## Finding the strain along [100] under uniaxial stress that gives Ba3HfTi2O9 (Cmmm) the wanted mean nearest-neighbour distance

This section looks for the strain along [100] under uniaxial stress that brings the mean nearest-neighbour distance of Ba3HfTi2O9 (Cmmm) to 2.1702 Å within 0.0006 Å. Each run is a PBE calculation in VASP 6.6.1. The settings we are able to run are -2, -1, 0, +1 and +2 %, and no others.

Our starting point is 0 %, with a result of 2.1776 Å.

A value that is too high has to be corrected, and because stretching a crystal usually moves its atoms apart, the correction means going to -2 %. That run gives 2.1703 Å. The result lies within the tolerance, which completes the search.